The task is to find which of 8 crystals that contain ruthenium has a density of states near the Fermi level of 0.54 states/eV per atom, within 0.04 states/eV per atom. The density of states near the Fermi level is calculated for one candidate at a time with PBEsol in the unnamed code. The candidates and their known mean atomic mass are listed below.

```
candidate   structure  mean atomic mass (u)
Co3Ni3Ru2       P-4m2                 69.38
AgRu             R-3m                104.47
Pt3Ru3W2        P-6m2                157.02
Ru2B3        P6_3/mmc                 46.91
MnCoRuSi        F-43m                 60.76
TiRuWC          P-6m2                 86.20
Sr2NbRuO6        I4/m                 46.52
Ti2IrRuSi4         Pm                 62.67
```

For crystals that contain ruthenium, earlier results indicate that the density of states near the Fermi level is mostly higher where the mean atomic mass is higher. This trend is used to select the next candidate. For the first candidate, Ru2B3, the density of states near the Fermi level comes out as 0.20 states/eV per atom. This is below the target, so a crystal with a higher mean atomic mass is taken next: Ti2IrRuSi4, with a mean atomic mass of 62.67 u. It gives 0.61 states/eV per atom. The last two results, taken on a straight line, reach the target at a mean atomic mass of approximately 59.98 u. The candidate closest to this value is MnCoRuSi (60.76 u), for which the result is 0.53 states/eV per atom. The result agrees with the target of 0.54 states/eV per atom within the tolerance, and this crystal is therefore the one that was sought.